**Picking a candidate from crystals that contain magnesium by band gap**

We are looking among 13 crystals that contain magnesium for one with a band gap of 3.106 eV, give or take 0.200 eV. Candidates are calculated one by one with HSE06 in VASP. Structural relaxation was done separately and earlier, with PBEsol.

Each candidate's mean atomic mass is known beforehand and is listed here.

```
candidate,structure,mean atomic mass (u)
Mg4CdO5,Immm,29.0
MgPbTeSe,R3m,109.5
Mg4ZrSnO8,P2/m,31.1
MgZnAsCl,P3m1,50.0
Sr2Mg3As2O2,I4/mmm,47.8
Mg4GaCuO6,P2/m,27.2
MgCrPBr,Pmm2,46.8
MgSnO3,I4/mcm,38.2
MgHgAsBr,R3m,94.9
Li2MgSn,P6_3/mmc,39.2
Mg3ZnO4,P4/mmm,25.3
MgGa2TeSe3,P1,75.5
MgS2,R-3m,29.5
```

Earlier work on crystals that contain magnesium gives a useful rule of thumb: higher mean atomic mass, mostly smaller band gap. That is what steers the next pick.

We start with Mg4ZrSnO8. Its band gap is 5.223 eV. Since the value is too high, we try MgGa2TeSe3, which has a higher mean atomic mass of 75.5 u. Result: 2.593 eV. Too low. Next is MgZnAsCl, whose mean atomic mass is lower at 50.0 u, and it gives 0.348 eV. Against the rule of thumb, MgZnAsCl ends up further from the target. Mean atomic mass is only part of the picture, so the search goes on. Since the value is too low, we try MgSnO3, which has a lower mean atomic mass of 38.2 u. Result: 3.179 eV. That matches the target of 3.106 eV, and the search ends with this crystal.